Which of 8 crystals that contain iodine has a formation energy of -0.2333 eV/atom, to within 0.0300 eV/atom? To answer this, candidates are calculated one after another with PBE in VASP. Earlier calculations provide the volume per atom for every candidate, as given in the following table.

```
candidate            volume per atom (Å³)
LiBiI4 (Imma)                        40.8
Ag2IBr (P4/nmm)                      27.2
Zn2As3I (C2/c)                       24.3
Cs2PdI6 (I4/mmm)                     44.3
In2Tl2IBr2Cl (P4mm)                  35.2
KNa2SbI6 (P4/m)                      47.4
CrCuAsI (R3m)                        22.9
CsI (rock salt)                      60.7
```

The choice of candidates is guided by earlier results for crystals that contain iodine, in which a larger volume per atom mostly accompanies a lower formation energy.

For CrCuAsI, the first candidate, the formation energy comes out as 0.1005 eV/atom. Since the result is too high, the search moves to a larger volume per atom. The candidate In2Tl2IBr2Cl, whose volume per atom is 35.2 Å³, gives -0.7738 eV/atom. According to a linear estimate based on the last two results, the target corresponds to a volume per atom of about 27.6 Å³. Ag2IBr, at 27.2 Å³, is the closest candidate remaining and gives -0.3300 eV/atom. A linear estimate from the two latest results gives a volume per atom of approximately 25.5 Å³. Of the candidates not yet calculated, Zn2As3I lies nearest at 24.3 Å³, and it yields -0.2475 eV/atom. It is thus the crystal that was sought, and the search ends here.